Finding the biaxial strain in the (100) plane that gives ScAlN2 (P4/mmm) a chosen density

PBE calculations in CP2K are used to find the biaxial strain in the (100) plane at which the density of ScAlN2 (P4/mmm) equals 3.98 g/cm³ to within 0.01 g/cm³. Runs are available at -1.5, 0, +1.5 and +3 % and at no other settings.

A first calculation at 0 % returns 4.08 g/cm³. The value obtained so far is too high. Since stretching a crystal usually lowers its density, the next run uses +1.5 %, which gives 3.98 g/cm³. The result is close enough to the target of 3.98 g/cm³, and no further runs are needed.